Search over strain along [0001] under uniaxial stress for a target minimum direct gap of Al2GaInO6 (R3)

At which strain along [0001] under uniaxial stress does the minimum direct gap of Al2GaInO6 (R3) come to 3.443 eV, within 0.006 eV? Runs with vdW-DF-cx in SIESTA were made to find out. Relaxation of the structures had been done with r2SCAN, ahead of the calculations listed here. The set of settings was fixed in advance at -2, -1, 0, +1 and +2 %, so runs could be made at these values only.

The first run, at -1 %, gave 3.463 eV. Too high so far. One run alone could not show the direction, and a second was made at 0 %, with 3.442 eV. The result fell within the tolerance, and no further runs were needed. By interpolation, 3.443 eV itself corresponded to about -0.05 %.